Which of these 13 crystals of two elements comes to a density of 7.18 g/cm³, within 0.20 g/cm³? Each is calculated in turn with optPBE-vdW using VASP.

The candidates and their known mean atomic masses are as follows.

```
candidate  structure  mean atomic mass (u)
SnS2           Fd-3m                    61
In2S3           R-3c                    65
NbSe2            R3m                    84
MnAl2         P4/mmm                    36
ZnS         wurtzite                    49
NiGe            Pnma                    66
Al3Pd2         P-3m1                    59
ZnS              R3m                    49
HgS           P3_221                   116
SnS2       CdI2 type                    61
ZnS           P6_3mc                    49
SrO        rock salt                    52
MoB         I4_1/amd                    53
```

Within crystals of two elements, earlier results link a higher mean atomic mass to a higher density in most cases. This points the search to the next candidate.

First comes ZnS (P6_3mc), whose density is 3.96 g/cm³.

The result is below the target. We turn to NbSe2, whose mean atomic mass is higher at 84 u, and obtain 5.99 g/cm³.

Since the value falls short of the target, HgS follows, with a higher mean atomic mass of 116 u. It yields 7.31 g/cm³.

After three runs, HgS gives 7.31 g/cm³ and meets the target.